## Matching a wanted ionisation energy across films with (010) faces

Among 12 films with (010) faces, we look for one with an ionisation energy of 5.647 eV, to within 0.100 eV. Candidates are calculated one after another with PBEsol in Quantum ESPRESSO. Previous calculations supply the mean nearest-neighbour distance for all candidates. They are collected in the following table.

\begin{tabular}{lrrr}
\hline
candidate & crystal structure & film & mean nearest-neighbour distance (Å) \\
\hline
Li2NbSbO6(010) & Amm2 & 10.0 Å & 1.89 \\
CaCdS2O8(010) & Amm2 & 6.9 Å & 1.62 \\
RbKCu2O4(010) & Amm2 & 7.0 Å & 2.02 \\
Ca2BrF3(010) & – & 7 Å, Br at the surface & 2.32 \\
Al2GaN3(010) & Imm2 & 18.7 Å & 1.88 \\
MgZnO2(010) & Cm & 6.5 Å & 1.91 \\
PtI2(010) & P2\_1/c & 12.8 Å & 2.58 \\
Bi2O3(010) & P2\_1/c & 16.2 Å & 2.15 \\
V2O5(010) & Pmmn & 17.5 Å & 1.69 \\
Sn2TeS(010) & Cm & 8.5 Å & 2.72 \\
GaIn2SbAs2(010) & Imm2 & 12.9 Å & 2.55 \\
V2CdO6(010) & C2/m & 3.5 Å & 1.75 \\
\hline
\end{tabular}

Earlier results hold a useful trend for films with (010) faces. Their ionisation energies mostly fall as their mean nearest-neighbour distances rise, so a larger mean nearest-neighbour distance points to a lower ionisation energy, and this guides the choice. For the first candidate, V2O5(010), the result is 6.659 eV. This is too high, so the next candidate has a larger mean nearest-neighbour distance: MgZnO2(010), at 1.91 Å. It gives 5.725 eV. The search ends with MgZnO2(010), whose value of 5.725 eV meets the target of 5.647 eV.